Which of the crystals of two elements has the density of states near the Fermi level we want?

Our task is to find, among 12 crystals of two elements, a crystal whose density of states near the Fermi level is 0.52 states/eV per atom, within 0.02 states/eV per atom. We use PBE+D3 in CP2K and calculate one candidate after another. Earlier calculations give us the mean nearest-neighbour distance of every candidate, listed here:

| candidate | mean nearest-neighbour distance (Å) |
|---|---|
| BP (NiAs type) | 2.1611 |
| NaAu2 (P6/mmm) | 2.7749 |
| Zn2Al3 (Immm) | 2.7420 |
| LiAu (CsCl type) | 2.6326 |
| LiAg (CsCl type) | 2.6833 |
| BaSi2 (CdI2 type) | 2.7161 |
| NaSb (NiAs type) | 2.9576 |
| Ca2N (R-3m) | 2.4300 |
| SrMg (CsCl type) | 3.6223 |
| BaTl2 (P6/mmm) | 3.3432 |
| Ge7C (Cm) | 2.2547 |
| BiTe (zinc blende) | 3.1117 |

Earlier results for crystals of two elements show that those with a larger mean nearest-neighbour distance mostly have a higher density of states near the Fermi level. We use this to guide our choice. We begin with Zn2Al3, and the result is 0.36 states/eV per atom. Too low. So we look for a larger mean nearest-neighbour distance and choose NaSb, at 2.9576 Å. Its result is 0.51 states/eV per atom. This crystal matches the target of 0.52 states/eV per atom, so we are done after two runs.